At which biaxial strain in the (001) plane does the density of PdPtTe4 (P2/m) reach 9.21 g/cm³, within 0.02 g/cm³? Answered by PBEsol calculations in VASP. Runs are possible only at -1, 0, +1 and +2 %.

The first setting, 0 %, gives 9.33 g/cm³. So far the value is too high. It is known that stretching a crystal usually lowers its density, so the next run uses +2 % and gives 9.10 g/cm³.

A straight line through the last two results points to about +1.0 %. +1 % is the nearest setting and gives 9.21 g/cm³. This lies within tolerance. No further runs are needed.